Which of 13 crystals of space group R-3m has a degree of spin polarisation near the Fermi level of 41.87 %, within 3.00 %? To answer this, the degree of spin polarisation near the Fermi level was calculated for one candidate at a time with PBE in CP2K 2026.2. For every crystal, the structure entering these calculations had first been relaxed with PBEsol. For each candidate, the known mean atomic mass is given in the following table.

```
candidate   mean atomic mass (u)
Mg3Cu2O5                    28.0
MgFeO2                      28.0
InFe2Co4Si                  61.3
CrMoC2                      43.0
TiOF                        27.6
Fe3Mo3Sn2                   86.6
NaVSe2                      58.0
CoRh                        80.9
AlCo                        43.0
Fe2NF                       36.2
Co3Ge2S2                    55.2
CoPd                        82.7
CrMoN2                      44.0
```

Since, for crystals of space group R-3m, a higher mean atomic mass has mostly been found together with a lower degree of spin polarisation near the Fermi level, this trend served as a guide for the choice.

The first candidate is CrMoN2, with a calculated degree of spin polarisation near the Fermi level of 36.51 %.

Below target. Next is CrMoC2, chosen for its lower mean atomic mass (43.0 u), with the result 25.71 %.

This step, to CrMoC2, took the result away from the target despite the rule of thumb, and the mean atomic mass is therefore not all that matters. Since the value falls short, a candidate with a lower mean atomic mass comes next. That is Fe2NF (36.2 u), which gives 41.60 %.

This crystal is therefore the one sought, and the search ends here.